Solving for the biaxial strain in the (010) plane at which ReWMo2Se8 (Pmm2) reaches a target mean nearest-neighbour distance

Task: find the biaxial strain in the (010) plane that brings the mean nearest-neighbour distance of ReWMo2Se8 (Pmm2) to 2.514 Å. The result may deviate by 0.001 Å. We compute with PBE+D3(BJ) in VASP. The search is limited to the settings -2, -1, 0, +1 and +2 %.

First run: at +2 %, the value is 2.529 Å. The value so far is too high. We know that stretching a crystal usually moves its atoms apart. The next setting is therefore 0 %. It gives 2.522 Å. A linear estimate puts the target at about -2.3 %. The closest setting we can use is -2 %. This yields 2.515 Å. The result is close enough to 2.514 Å. No further run is needed.